### Crystals of space group P-3m1: picking one by its maximum zone-centre phonon frequency without LO shift

Among 9 crystals of space group P-3m1, we want the one that reaches a maximum zone-centre phonon frequency without LO shift of 591 cm⁻¹, within 20 cm⁻¹. We compute the maximum zone-centre phonon frequency without LO shift with SevenNet-l3i5 in SevenNet, one crystal after another. We start with what we have, the mean atomic mass of every candidate:

| candidate | mean atomic mass (u) |
|---|---|
| TaAl | 104.0 |
| AlGaAg2O4 | 47.1 |
| K3Ta2NbO9 | 47.7 |
| Rb3Ta2NbO9 | 57.0 |
| RbAgBr2 | 88.3 |
| Ca2ZrVS6 | 41.5 |
| Na3Ta2NbO9 | 44.5 |
| Sr3MgNb2O9 | 41.1 |
| Li3Ta2NbO9 | 41.3 |

For crystals of space group P-3m1, earlier results tell us something useful: when the mean atomic mass is higher, the maximum zone-centre phonon frequency without LO shift is mostly lower. So we let the mean atomic mass steer the search.

The first candidate is K3Ta2NbO9, which gives 847 cm⁻¹. Too high. We move to a higher mean atomic mass and take Rb3Ta2NbO9, whose mean atomic mass is 57.0 u. It gives 797 cm⁻¹. The linear estimate from our last two results points to a mean atomic mass of about 95.3 u. We take RbAgBr2, nearest at 88.3 u, and get 112 cm⁻¹. Look at what the three runs give us. Together with the search rule, they say the crystal we want has a mean atomic mass between 57.0 u and 88.3 u, with 591 cm⁻¹ as the aim. No candidate we have not tried yet lands in that range, so the search stops here. The nearest value belongs to Rb3Ta2NbO9, at 797 cm⁻¹.